**Among crystals that contain lithium, a crystal with the wanted transverse speed of sound**

Which of these 11 crystals that contain lithium has a transverse speed of sound of 1.775 km/s, to within 0.100 km/s? We work through them one at a time with PET-OMAD-S in UPET.

The table below lists the mean nearest-neighbour distance of each candidate, taken from earlier calculations.

| candidate | mean nearest-neighbour distance (Å) |
|---|---|
| LiIn2Ru (Heusler) | 2.7836 |
| LiMgPtSn (F-43m) | 2.7770 |
| Na2LiCo3O6 (C2/m) | 1.9880 |
| LiGa3 (Cu3Au type) | 2.8203 |
| Li6WSiO8 (Pm) | 1.7821 |
| Li2NbSbO6 (R-3) | 1.9683 |
| LiSiGe (R3m) | 2.4954 |
| LiCdSn (P6_3/mmc) | 2.9335 |
| Li9BiSb2 (Immm) | 2.8166 |
| Cs3LiF4 (Pm-3m) | 2.8776 |
| Li2NbVO6 (R-3) | 1.9016 |

To pick candidates we lean on earlier results for crystals that contain lithium: those with a larger mean nearest-neighbour distance mostly have a lower transverse speed of sound.

1. For Na2LiCo3O6, the first candidate, the transverse speed of sound is 4.327 km/s.
2. The result is above the target. We move to a larger mean nearest-neighbour distance and pick LiCdSn (2.9335 Å), which gives 1.535 km/s.
3. From the two latest results, a straight line gives a mean nearest-neighbour distance of roughly 2.8522 Å. Among those left, Cs3LiF4 is nearest with 2.8776 Å, and its result is 1.739 km/s.

The result lies within the tolerance, so this crystal is the one we wanted.